The goal is to find, among 10 crystals that contain silicon, a crystal whose effective hole mass is 0.52 mₑ to within 0.05 mₑ. The effective hole mass was computed with PBEsol in VASP, candidate by candidate.

Here is the band gap for each candidate, taken from earlier calculations:

```
candidate          band gap (eV)
Li4SiCS6 (C2)               1.09
Si3Sb4O12 (I-43d)           3.88
Si3PbC4 (Pmm2)              0.77
Ca2SiGeN4 (I-4)             3.66
Si2GeSn3N8 (Cm)             1.13
ZrSi3O8 (P3m1)              4.64
Mg4Si3GeN8 (P1)             3.68
SiC (zinc blende)           1.23
Ti2SiGeN4O2 (P1)            2.48
Si3Sn2C (P321)              0.53
```

Looking at earlier results for crystals that contain silicon, those with a larger band gap tend to have a larger effective hole mass. I used that to pick candidates.

Starting with ZrSi3O8, the calculated effective hole mass is 1.68 mₑ. That's above the target. Next is SiC, whose band gap is smaller at 1.23 eV, and it gives 0.49 mₑ. This one meets the target of 0.52 mₑ, so the search ends here after two runs.